The target is a strain normal to the plane of -0.3 % (within 0.1 %) for TaMoSeS3 (P3m1). Calculations with PBE+D3(BJ) in VASP locate the required biaxial strain in the (0001) plane. We considered exclusively the values -2, -1, +1 and +2 %.

Initially, at +2 %, the value is -0.6 %.

At this stage the result is too low. It is known that a crystal that is stretched in a plane usually gets thinner across it. The search therefore moves to -1 %, which yields 0.3 %.

A straight line through the last two runs reaches the target near +1.0 %. The nearest available setting, +1 %, gives -0.3 %.

This lies within the tolerance of the target, so the search ends after three runs.